# A target Debye temperature among crystals of space group P-31m

The task is to find, among 13 crystals of space group P-31m, a crystal whose Debye temperature is 153.1 K to within 20.0 K. Candidates are computed one by one with PBEsol in the unnamed code. We already have the mean nearest-neighbour distance for each candidate from previous calculations:

```
candidate  mean nearest-neighbour distance (Å)
W2N                                     2.0629
SrSb2O6                                 2.0638
Ti2N                                    2.0693
ThZr2O6                                 2.1211
MgPb2Br6                                2.7644
MgSn2Br6                                2.7542
CaIr2O6                                 1.9989
FeCo8Ni3                                2.4500
Ta2N                                    2.1371
CaRu2O6                                 1.9751
Cr2N                                    1.8999
CaCo2O6                                 1.8768
Ag2Pd7                                  2.7462
```

We choose with a rule drawn from earlier results for crystals of space group P-31m: a larger mean nearest-neighbour distance mostly means a lower Debye temperature. We calculate FeCo8Ni3 first and obtain 525.8 K. Too high. The next candidate, MgSn2Br6, has a larger mean nearest-neighbour distance (2.7542 Å) and gives 166.4 K. That matches 153.1 K within the tolerance, so this crystal is the one sought, found after two runs.